# Screening of crystals that contain silicon by transverse speed of sound

From a set of 13 crystals that contain silicon, a crystal with a transverse speed of sound of 3.551 km/s, allowing a deviation of 0.100 km/s, is to be found. Each candidate is calculated individually in Quantum ESPRESSO at the PBEsol level.

For each candidate, the volume per atom obtained in earlier calculations is shown below.

| candidate | volume per atom (Å³) |
|---|---|
| MnSi (CsCl type) | 10.586 |
| MnCo2Si (Heusler) | 10.746 |
| TiSiC2 (P6_3mc) | 11.540 |
| Zr2WSi2 (P4/mbm) | 16.661 |
| SiSe2 (P4_12_12) | 25.099 |
| Na4SiGeO6 (Cm) | 13.484 |
| TiSiO4 (I-4) | 20.456 |
| BaSi2 (P4_332) | 24.702 |
| Cs2SiF6 (Fm-3m) | 19.185 |
| NaAlSi (P4/nmm) | 20.519 |
| Co4Si3Ge (R3) | 10.877 |
| ZrSiO4 (I4_1/a) | 9.782 |
| YScSi2O7 (C2) | 12.088 |

In earlier results for crystals that contain silicon, the transverse speed of sound is mostly lower when the volume per atom is larger. The selection of candidates is based on this. The first candidate is BaSi2, for which a transverse speed of sound of 2.853 km/s is obtained. This result is below the target, so a crystal with a smaller volume per atom is taken next: NaAlSi, whose volume per atom is 20.519 Å³. It gives 3.083 km/s. Drawing a straight line through the last two points, the target should sit near a volume per atom of 12.008 Å³. YScSi2O7 is nearest among those left, with 12.088 Å³, and comes out at 4.108 km/s. From the last two results, a linear estimate points to a volume per atom of roughly 16.670 Å³. Among those left, Zr2WSi2 is closest with 16.661 Å³. It returns 3.802 km/s. A linear estimate from the last two results places the target near a volume per atom of 20.412 Å³. The closest remaining candidate is TiSiO4, at 20.456 Å³, which yields 3.704 km/s. The search was concluded without a match after five runs. Based on the results obtained and the rule used to guide the search, the sought crystal is expected to have a volume per atom between 20.456 Å³ and 20.519 Å³, but none of the untried candidates falls within this range. The closest result was obtained for TiSiO4, with 3.704 km/s.